We search 12 crystals that contain cobalt for a density of 10.545 g/cm³, within 0.200 g/cm³, calculating one candidate after another with MACE-MPA-0 as implemented in MACE. The mean atomic mass is already known for each candidate and is listed below.

| candidate | mean atomic mass (u) |
|---|---|
| Co3PtSi4 (R3) | 60.53 |
| Al5CoIr (Cm) | 55.15 |
| FeCoB (Cm) | 41.86 |
| Co2NiPt (P4/mmm) | 92.91 |
| CoRh (P4/mmm) | 80.92 |
| Co8RhRu (P3m1) | 67.54 |
| CoIr2Ru (C2/m) | 136.11 |
| Co2RhIr (R-3m) | 103.25 |
| MnFe4Co2 (Fmm2) | 56.60 |
| CoNi (Fd-3m) | 58.81 |
| Al2CoIr (P2_1) | 76.28 |
| Co2Ru (C2/m) | 72.98 |

Looking at earlier results for crystals that contain cobalt, a higher mean atomic mass usually comes with a higher density. The search makes use of this. First up is Co2RhIr, which gives 13.211 g/cm³. Too high, so a lower mean atomic mass is called for. The next choice is Al2CoIr, at 76.28 u, and it yields 9.488 g/cm³. A straight line through the last two results puts the target at a mean atomic mass of about 83.94 u. Of the remaining candidates, CoRh (80.92 u) comes closest, and it gives 10.559 g/cm³. So this crystal is the one sought, found in three runs.